Setting the biaxial strain in the (100) plane to reach a target mean nearest-neighbour distance in CoNiPt2 (Cmmm)

This section finds the biaxial strain in the (100) plane that gives CoNiPt2 (Cmmm) a mean nearest-neighbour distance of 2.600 Å, within 0.002 Å. All runs used PBEsol as implemented in VASP. Only -0.75, 0, +0.75 and +1.5 % are available as settings for the runs.

We started at 0 %. This gives 2.604 Å.

The current result is too high. Because stretching a crystal usually moves its atoms apart, the search moved to -0.75 %, which gave 2.594 Å.

-0.75 % and 0 % are adjacent settings, and the target of 2.600 Å falls between their results. Neither result lies within the tolerance. The search therefore ends without a match. The nearest result is 2.604 Å, from 0 %. By linear interpolation, the target would be reached near -0.30 %.